### Crystals of four elements: matching a target formation energy

Target: a formation energy of -1.64 eV/atom, within 0.06 eV/atom. The candidates are 12 crystals of four elements. Their formation energy is calculated one by one with r2SCAN in VASP 6.6.1.

The table below shows the mean nearest-neighbour distance for each candidate. These values come from earlier calculations.

```
candidate    structure  mean nearest-neighbour distance (Å)
ZnAg2GeTe4         I-4                                 2.67
Rh3IrSb4Se4         R3                                 2.58
NaFeSn2O6         C2/c                                 2.02
GaCuSeS            P-4                                 2.33
TaRuCN          P6_3mc                                 2.02
In2SiGeO7         C2/m                                 1.76
MgZnCd2Te4        P3m1                                 2.75
KGaTeO            Pmm2                                 2.32
TaNb3As2P2        Pmm2                                 2.57
ZrTeH2O6           R-3                                 1.56
Cs2TaAgS4         Fddd                                 2.65
K3AuSi3Ge       Pmn2_1                                 2.76
```

Earlier results cover crystals of four elements. In them, a higher formation energy usually accompanies a larger mean nearest-neighbour distance. That trend guides which candidate comes next.

GaCuSeS is calculated first. Its formation energy is -0.64 eV/atom.

The result is too high. Next comes ZrTeH2O6, with a smaller mean nearest-neighbour distance of 1.56 Å. Its value is -1.65 eV/atom.

This is the crystal sought. The search is complete.